## Crystals that contain aluminium: selecting by band gap

Target: a band gap of 0.4 eV, within 0.1 eV. Candidates: 11 crystals that contain aluminium. Method: RPBE in SIESTA 5.4.2, one calculation at a time. From earlier calculations, the mean nearest-neighbour distance is known for every candidate. It is listed below.

| candidate | structure | mean nearest-neighbour distance (Å) |
|---|---|---|
| Al3SbAs2 | P3m1 | 2.543 |
| MgAl2S4 | spinel | 2.462 |
| Al11In | Amm2 | 2.830 |
| Al2GaSb3 | P3m1 | 2.725 |
| TiAlMo6 | Pm-3 | 2.592 |
| Ba2NbAlO6 | Fm-3m | 2.185 |
| Al8As5P3 | R3m | 2.450 |
| Al2NiRu | P4mm | 2.557 |
| TiTaAl9W | Fmm2 | 2.706 |
| Al10Co2Cu2Ir | P4mm | 2.507 |
| Sc3AlO6 | R3 | 2.003 |

Among crystals that contain aluminium, earlier results link the two properties. When the mean nearest-neighbour distance is larger, the band gap is mostly smaller. The choice follows this.

First candidate: Al11In, giving 0.0 eV.

The result is below the target. So the next pick is Al2GaSb3, with a smaller mean nearest-neighbour distance of 2.725 Å. It gives 0.4 eV.

The result is within the tolerance. The search ends with this crystal.